The goal is a band gap of 0.172 eV for GeSnSe2S2 (Pm), give or take 0.005 eV. The question is what strain along [001] under uniaxial stress gets there. We use vdW-DF-cx calculations in Quantum ESPRESSO to find out. These calculations start from structures that were already relaxed with PBE+D3(BJ). Runs were possible at a fixed set of settings only. These were 0, +0.8, +1.6 and +2.4 %.

A first calculation at 0 % gives 0.265 eV. The search began at an extreme setting. The result came out too high. Only settings on one side can bring it down, so +0.8 % is next. The new value is 0.232 eV. Fitting a straight line to the last two runs gives about +2.25 %. So the next run is at +2.4 %. It gives 0.173 eV. That is within the tolerance, and the search ends.